At which biaxial strain in the (0001) plane does the minimum direct gap of BN (P-6m2) reach 7.112 eV, within 0.010 eV? Calculations with r2SCAN0 in VASP 6.6.1 answer this. Crystal structures come from a prior relaxation with rev-vdW-DF2. Runs are possible only at -1.6, -0.8, 0, +0.8 and +1.6 %.

Starting at +1.6 %, the result is 6.827 eV. The value from the first run, made at an end of the range, is too low. The settings left all lie on one side. The next run uses +0.8 % and yields 6.899 eV. The linear estimate from the last two runs is about −1.57 %. The next run uses the nearest available setting, −1.6 %, and gives 7.115 eV. This is within the tolerance, so the search ends.